From a pool of 14 crystals of space group C2, one candidate at a time is calculated with GFN1-xTB in tblite 0.8.0, with the goal of finding a Young's modulus of 307 GPa to within 8 GPa. Earlier calculations provide the volume per atom for every candidate, as summarised in the following table.

<table>
<tr><th>candidate</th><th>volume per atom (Å³)</th></tr>
<tr><td>Ga3In2P5</td><td>23.6</td></tr>
<tr><td>Al5Ga2As7</td><td>22.3</td></tr>
<tr><td>In7As2P5</td><td>27.0</td></tr>
<tr><td>Al3Ga4As7</td><td>23.0</td></tr>
<tr><td>Al2GaIn2P5</td><td>23.3</td></tr>
<tr><td>Si4Ge6SnPb</td><td>25.2</td></tr>
<tr><td>SiGe7Sn2C10</td><td>12.4</td></tr>
<tr><td>Si3Ge5Sn2</td><td>24.7</td></tr>
<tr><td>Al2Ga2SbAs3</td><td>23.9</td></tr>
<tr><td>Zr3HfSe7S</td><td>25.9</td></tr>
<tr><td>Ti2VCN2</td><td>8.7</td></tr>
<tr><td>TaSi5Ge6</td><td>23.0</td></tr>
<tr><td>Si2Ge5Sn2Pb</td><td>26.4</td></tr>
<tr><td>In6SbAsP4</td><td>27.8</td></tr>
</table>

Among crystals of space group C2, previous calculations show that a larger volume per atom generally accompanies a lower Young's modulus. The selection is informed by this correlation.

For the first candidate, SiGe7Sn2C10, the calculated Young's modulus is 254 GPa.

With the value too low, a smaller volume per atom is sought, and Ti2VCN2 (8.7 Å³) is selected. It returns 311 GPa.

As this matches the target within the tolerance, the crystal sought has been found and the search terminates.